## Finding the wanted band gap among crystals that contain arsenic

Which of 13 crystals that contain arsenic has a band gap of 0.88 eV, within 0.06 eV? We calculate the band gap for one candidate at a time with r2SCAN in GPAW. The geometries used here come from earlier relaxations with PBEsol. The following table gives the known mean atomic mass for each candidate.

| candidate | structure | mean atomic mass (u) |
|---|---|---|
| Zn3SbAs | Pm-3m | 78.6 |
| AlGaSbAs | I2_12_12_1 | 73.3 |
| GaIn2As2P | P3m1 | 80.0 |
| Cd2AsBr | P3m1 | 94.9 |
| ZnSnAs2 | I-42d | 83.5 |
| BAs | wurtzite | 42.9 |
| LiAsF6 | R-3 | 24.5 |
| NbVAsP | Imm2 | 62.4 |
| AlGa2InAs2P2 | Pm | 61.6 |
| Ca4AsPO | I4mm | 40.3 |
| Ga2AsN | P3m1 | 57.1 |
| Ga3SbAsP | Cm | 72.8 |
| Mn2AsP | Pmc2_1 | 53.9 |

Earlier results for crystals that contain arsenic suggest a rule. Those with a higher mean atomic mass mostly show a smaller band gap, and this steers the choice.

We start with Zn3SbAs and obtain a band gap of 0.00 eV.

Since the value is below the target, the next choice is Ga3SbAsP, whose mean atomic mass is lower at 72.8 u. The result is 0.88 eV.

This crystal meets the target of 0.88 eV, and the search stops here.